We search 10 crystals that contain nitrogen for a band gap of 0.379 eV, within 0.060 eV. Candidates are calculated one by one with PBE in GPAW 26.7.0. PBEsol was used for the relaxation that preceded these calculations. As a guide, here is the known mean atomic mass of every candidate.

| candidate | structure | mean atomic mass (u) |
|---|---|---|
| GaInSbN | P3m1 | 80 |
| Y2Sc6AlGaN10 | P1 | 34 |
| GaInAsN | Pmc2_1 | 68 |
| AlGaInN3 | Cmc2_1 | 42 |
| ScAl3Ga2N6 | Cm | 29 |
| AlGa2In2N5 | Imm2 | 47 |
| ZrHfNbN3 | Imm2 | 67 |
| AlInSbN | P3m1 | 69 |
| ZnGe2SnN4 | Cm | 48 |
| GaBAsN | Pmm2 | 42 |

In crystals that contain nitrogen, a higher mean atomic mass tends to come with a smaller band gap. Earlier results show this, and it steers the next pick.

ZrHfNbN3 is tried first. Its band gap is 0.000 eV.

The result falls short of the target, so a lower mean atomic mass is needed. ZnGe2SnN4 has 48 u and gives 0.217 eV.

With a straight line through the last two results, we expect the target near a mean atomic mass of 34 u. We take Y2Sc6AlGaN10 (34 u) and get 0.389 eV.

Y2Sc6AlGaN10 gives 0.389 eV, close enough to 0.379 eV. The search ends after three runs.